The aim is to find which of 12 crystals that contain sulfur has a minimum direct gap of 4.1 eV, to within 0.1 eV. The minimum direct gap is calculated with HLE17 in VASP 6.6.1, one candidate at a time. The geometries were taken from an earlier relaxation with r2SCAN. The search is guided by the mean atomic mass, known for all candidates and given below.

| candidate | mean atomic mass (u) |
|---|---|
| GaInAg2S4 (I-4) | 66 |
| AuCSN (R3m) | 64 |
| Li2GaInS4 (I-4) | 41 |
| CdZnS2 (P3m1) | 60 |
| AgCSN (R3m) | 41 |
| LaAlS3 (cubic perovskite) | 52 |
| Sr2CaS3 (P-3m1) | 52 |
| Al2CuAuS4 (I-4) | 55 |
| Ga2CuAuS4 (I-4) | 66 |
| MgZnHgS3 (P3m1) | 64 |
| Ca2MgS3 (P-3m1) | 33 |
| ZnBeHgS3 (P3m1) | 62 |

In earlier results for crystals that contain sulfur, a smaller minimum direct gap was mostly found where the mean atomic mass was higher. This relation, limited to crystals that contain sulfur, is used to select candidates.

1. Beginning with Ga2CuAuS4, the result is 1.2 eV.
2. The value is too low. A crystal with a lower mean atomic mass is taken next, Li2GaInS4 (41 u), and gives 3.3 eV.
3. This is too low, so the next candidate has a lower mean atomic mass: Ca2MgS3, with 33 u. It gives 4.1 eV.

Being within the tolerance, this crystal satisfies the search, and no further candidates are examined.